For ScInN2 (R-3m), we look for the pressure at which the minimum direct gap equals 2.830 eV within 0.020 eV. Each run uses PBEsol in VASP. We can run the calculation only at 0, 2, 4 and 8 GPa.

A first calculation at 0 GPa returns 2.519 eV. An extreme setting starts the search, and its result falls short of the target. This leaves candidates on one side only. Among them, 2 GPa comes next and gives 2.601 eV. A straight line through the last two runs reaches the target at about 7.6 GPa. The nearest available setting is 8 GPa, and it gives 2.830 eV. With this value inside the tolerance, the search stops. It takes three runs in all.

All runs from the preceding discussion appear in the table below in the order of their execution.

| pressure (GPa) | minimum direct gap (eV) |
|---|---|
| 0 | 2.519 |
| 2 | 2.601 |
| 8 | 2.830 |